Calculations with r2SCAN, run in GPAW, are used to locate the pressure at which the band gap of AsOF (Cc) comes to 4.615 eV, with a tolerance of 0.020 eV. Relaxation of the crystal structures had been carried out with HSE06+D3 before the present calculations. Calculations are available at 0, 2, 4 and 8 GPa and at no other settings.

We begin at 0 GPa, where the calculation yields 4.661 eV. The first run was placed at one end of the range of settings, and its result came out too high. Only settings on one side are left to try, so the search moves to 4 GPa, which gives 4.510 eV.

According to a straight line through the two most recent results, the target lies at about 1.2 GPa. Since the nearest setting available is 2 GPa, the next run is made there and gives 4.545 eV. Although the results for the neighbouring settings 0 GPa and 2 GPa enclose the target of 4.615 eV, both remain outside the tolerance. The best of them is 0 GPa, which gives 4.661 eV. By linear interpolation the target would be reached at about 0.8 GPa.